Using VASP with PBEsol, we search for the biaxial strain in the (001) plane at which the volume per atom of HfCoNiSi2 (I-4m2) equals 13.34 Å³, allowing 0.03 Å³. Runs can be performed at -2.4, -1.2, 0, +1.2 and +2.4 %, but not at any intermediate setting.

The first calculation, at +2.4 %, yields 13.39 Å³.

Given that stretching a crystal usually gives it more volume, we step from a result that is too high to 0 %. There we find 13.08 Å³.

The results at 0 % and +2.4 % bracket the target. At +1.2 %, between the two, we obtain 13.24 Å³.

No available setting meets the tolerance. The neighbours +1.2 % and +2.4 % bracket the target of 13.34 Å³, and +2.4 % comes closest at 13.39 Å³. Linear interpolation puts the target near +2.0 %.